## Effect of biaxial strain in the (10-10) plane on the strain normal to the plane of SiC (P3m1)

The aim is the biaxial strain in the (10-10) plane giving SiC (P3m1) a strain normal to the plane of 1.2 %, within 0.1 %, found by PET-OMAD-S calculations in UPET. Values exist only at -3, -1.5, +1.5 and +3 %, with no intermediate settings.

Run one, at -1.5 %, gives 0.5 %. The result is too low, and because a crystal that is stretched in a plane usually gets thinner across it, the correction points toward -3 %. The run there gives 1.2 %. As this lies within the tolerance, no further runs are needed. The search took two runs.